The aim was to find the biaxial strain in the (0001) plane at which the band gap of HfSiC2 (R3m) reached 2.34 eV, within 0.01 eV. This was answered with GLLB-SC calculations in GPAW. The structures used here came from an earlier relaxation with PBEsol. The set of settings was fixed in advance at -0.5, 0, +0.5 and +1 %, so runs could be made at these values only.

At 0 %, the first run gave 2.37 eV. The value was too high. With only one run, the direction was unknown, so a second run followed at +0.5 %, giving 2.40 eV. The last two runs, joined by a straight line, met the target near -0.50 %. The next run used -0.5 %, as near as was available, and gave 2.34 eV. The result fell within the tolerance, and no further runs were needed.

Each run described above appears below, in the order in which it was made.

| strain (%) | band gap (eV) |
|---|---|
| 0 | 2.37 |
| 0.5 | 2.40 |
| -0.5 | 2.34 |